**Finding the biaxial strain in the (11-20) plane that gives HgZnTe2 (R3m) the density we want**

We want to find the biaxial strain in the (11-20) plane at which HgZnTe2 (R3m) has a density of 7.08 g/cm³, give or take 0.01 g/cm³. To get there, we run Stillinger-Weber in LAMMPS 22 Jul 2025. We can only run it at -1, 0, +1 and +2 %, so those are the settings to pick from.

First try: 0 %, which gives 7.00 g/cm³.

The value so far is too low, and we know that stretching a crystal usually lowers its density. That points us to −1 %, which gives 7.08 g/cm³.

This is close enough to 7.08 g/cm³, within the tolerance, so the search is done after two runs.